### Target ionisation energy among films that contain gallium

Which of 9 films that contain gallium has an ionisation energy of 4.27 eV, within 0.04 eV? Candidates are calculated one at a time with PBE in Quantum ESPRESSO. Earlier calculations give the band gap of each candidate:

```
candidate            crystal structure                     film  band gap (eV)
GaAlP2(11-20)                      R3m                    5.8 Å            0.6
ScAl2GaN4(010)                      Cm                    6.5 Å            2.3
Al3Ga3Bi2SbAs3(010)                 Cm                   19.2 Å            0.3
Al3Ga2As2P3(11-20)                 R3m                    4.0 Å            2.0
Ga2In3As4P(100)                   Imm2                    6.3 Å            0.4
Ga3InN4(10-10)                       –  11 Å, In at the surface            0.4
GaIn3Sb4(010)                       Cm                    9.2 Å            0.7
Li2AlGaO4(010)                    C2/m                    5.8 Å            3.1
GaCuS2(110)                      I-42d                    7.6 Å            1.3
```

Within films that contain gallium, candidates with a larger band gap have mostly shown a higher ionisation energy in earlier results, which directs the selection.

1. Starting with GaIn3Sb4(010), the result is 4.57 eV.
2. This is too high, so the next candidate has a smaller band gap: Al3Ga3Bi2SbAs3(010), with 0.3 eV. It gives 4.27 eV.

This is the crystal being looked for. The search ends after two runs.